Search for a target density among crystals of space group P-6m2 that contain nitrogen

Among 14 crystals of space group P-6m2 that contain nitrogen, the one with a density of 12.894 g/cm³, within 0.400 g/cm³, is sought. Candidates are calculated one after another with PBEsol, using the unnamed code. Known values of the mean atomic mass for all candidates are given in the table.

```
candidate  mean atomic mass (u)
VMoN2                     43.73
Nb3MoN4                   53.84
TaWCN                     97.70
WMo7N8                    60.47
W3MoN4                    87.94
Sc3AlN4                   27.23
TaW2CN2                   98.11
VWN2                      65.70
TaMoN2                    76.23
Mo2AsN                    70.21
NbMoN2                    54.22
V2CN                      31.98
TaNb2N3                   68.13
TaNb7N8                   58.96
```

The choice was guided by a trend found in earlier results for crystals of space group P-6m2 that contain nitrogen: where the mean atomic mass is higher, the density is mostly higher as well.

1. Starting with Mo2AsN, the calculated value is 9.245 g/cm³.
2. To raise the result, a candidate with a higher mean atomic mass is selected: W3MoN4 (87.94 u), giving 14.565 g/cm³.
3. The straight line through the two latest results indicates a mean atomic mass of about 82.37 u. Among those left, TaMoN2, at 76.23 u, is nearest. It yields 12.309 g/cm³.

Within the set of candidates, the search produced no match. According to the results and the rule governing the search, a mean atomic mass between 76.23 u and 87.94 u would be required. No untried candidate has a value in this interval. The result closest to it was 12.309 g/cm³, for TaMoN2.